Searching crystals of space group I4/m for a given formation energy

Calculations with PBEsol, run in the unnamed code, are made one candidate at a time to find which of 11 crystals of space group I4/m reaches a formation energy of -1.938 eV/atom, within 0.080 eV/atom. For every candidate, the mean atomic mass is known in advance and given below.

```
candidate  mean atomic mass (u)
Ba2AgSbO6                 60.03
Ca2LiRuO6                 28.42
Ti5Se4                    61.69
Ta5Sb4                   154.64
Hf5Se4                   134.26
Zr5Se4                    85.78
Ta8Ni3Pt                 151.56
Ca2TiPtO6                 41.91
Tl2TeS4                   94.94
Sr2MnTeO6                 45.38
Y4HfN5                    60.41
```

The choice here is guided by earlier results for crystals of space group I4/m: a higher mean atomic mass mostly comes with a higher formation energy.

The first candidate is Tl2TeS4, and its formation energy comes out as -0.069 eV/atom. To bring the value down, the search moves to a lower mean atomic mass. With 28.42 u, Ca2LiRuO6 is chosen, and it gives -1.946 eV/atom. The result is close enough to -1.938 eV/atom, so this crystal is the one the search was looking for.